Which of 16 crystals that contain iron has a maximum zone-centre phonon frequency without LO shift of 209.55 cm⁻¹, within 9.00 cm⁻¹? I calculate the maximum zone-centre phonon frequency without LO shift candidate by candidate with SevenNet-l3i5 in SevenNet.

For each candidate the mean nearest-neighbour distance is available from earlier calculations and is listed here.

| candidate | structure | mean nearest-neighbour distance (Å) |
|---|---|---|
| LaFeSe3 | cubic perovskite | 2.5967 |
| FePd | P4/mmm | 2.6915 |
| Al2FeRuO6 | C2/m | 1.8955 |
| MnFeNi6 | P4/mmm | 2.4907 |
| FePt | CsCl type | 2.6536 |
| Fe3Si | Cu3Au type | 2.5074 |
| FePd3B2 | Fmm2 | 2.2651 |
| FeCoNiSi6 | Imm2 | 2.3095 |
| Fe3Pt2 | P4/mmm | 2.6065 |
| ScFeCo | Imma | 2.5394 |
| Gd2MnFeSi2 | P-4m2 | 2.5510 |
| FePtP | P-62m | 2.3943 |
| Fe2CoPt | Pmmm | 2.4876 |
| Fe2Si | P-3m1 | 2.3876 |
| Fe2CoNi | P2/m | 2.5064 |
| FeCoNiPt | Pmmm | 2.5524 |

For crystals that contain iron, earlier results show the mean nearest-neighbour distance and the maximum zone-centre phonon frequency without LO shift mostly moving in opposite directions: a larger mean nearest-neighbour distance, a lower maximum zone-centre phonon frequency without LO shift. I choose the candidates with this in mind.

For the first candidate, Fe3Pt2, the result is 333.23 cm⁻¹. Since the result exceeds the target, I choose FePd, with a larger mean nearest-neighbour distance of 2.6915 Å. It yields 133.97 cm⁻¹. A straight line through the last two results puts the target at a mean nearest-neighbour distance of about 2.6593 Å. Among the remaining candidates, FePt comes nearest (2.6536 Å). It gives 208.46 cm⁻¹. That matches the target of 209.55 cm⁻¹ within the tolerance, and I stop after three runs.